### The density across crystals that contain cobalt and the search for a target value

We search 13 crystals that contain cobalt for a density of 5.04 g/cm³. The tolerance is 0.30 g/cm³. Candidates are calculated one at a time with r2SCAN in the unnamed code.

We already know the mean atomic mass of every candidate. It is listed below:

```
candidate            mean atomic mass (u)
Nb3Co (Pm-3n)                        84.4
Co3TeO6 (R3)                         40.0
Al3Co (P4/mmm)                       35.0
TiNb2Al5Co4 (Pm)                     50.4
Al6CoIr5 (Cmmm)                      98.5
CoNiRu2Si8 (R3m)                     45.4
Co2B (antifluorite)                  42.9
CoNiSi4 (R-3m)                       38.3
TaAlCoRh (P4mm)                      92.4
MnCo5Pd2 (I4/mmm)                    70.3
TiAlCoRh (P4mm)                      59.2
Fe2CoNi2 (I4mm)                      57.6
Sc4Co7Ge6 (Im-3m)                    60.5
```

We know something from earlier results. In crystals that contain cobalt, the density is mostly higher when the mean atomic mass is higher. The search uses this. The search begins with TiAlCoRh, which gives 7.49 g/cm³. Above the target, so we move to a lower mean atomic mass. CoNiSi4 (38.3 u) yields 5.03 g/cm³. The target was 5.04 g/cm³. This crystal meets it, so the search stops here.